# VNi2 (Immm): finding the thickness of a film with (001) faces that gives the wanted mean nearest-neighbour distance

Target: a mean nearest-neighbour distance of 2.5096 Å for VNi2 (Immm), within 0.0010 Å. To get there, the thickness of a film with (001) faces is changed and each run is calculated in SIESTA with PBE. Runs can be done only at 7.5, 11.3, 15 and 18.8 Å.

First run at 11.3 Å: 2.5053 Å. The value is below the target. To learn the direction, 15 Å is tried next and gives 2.5067 Å. Continuing past the last setting, 18.8 Å is tried and yields 2.5101 Å. This meets the target of 2.5096 Å. Search ends.

All runs described above are listed below in the order they were made.

| thickness (Å) | mean nearest-neighbour distance (Å) |
|---|---|
| 11.3 | 2.5053 |
| 15 | 2.5067 |
| 18.8 | 2.5101 |